**Finding the share of I replaced by H that gives NaI (rock salt) the shear modulus I want**

The aim is to locate the share of I replaced by H for which the shear modulus of NaI (rock salt) comes to 8.8 GPa within 0.2 GPa, using PBE in Quantum ESPRESSO. We can run the calculation at 0, 25, 75 and 100 % and at no other setting.

At 0 %, the first result is 8.3 GPa. The first run used the setting at the very end of the range, and its result was too low, so the search continued with the settings on the only side left, beginning with 75 %. It gave 11.7 GPa.

The target is bracketed by the runs at 0 % and 75 %. Trying 25 %, which lies between the two, gives 8.8 GPa. This is close enough to the target of 8.8 GPa, and the search ends after three runs.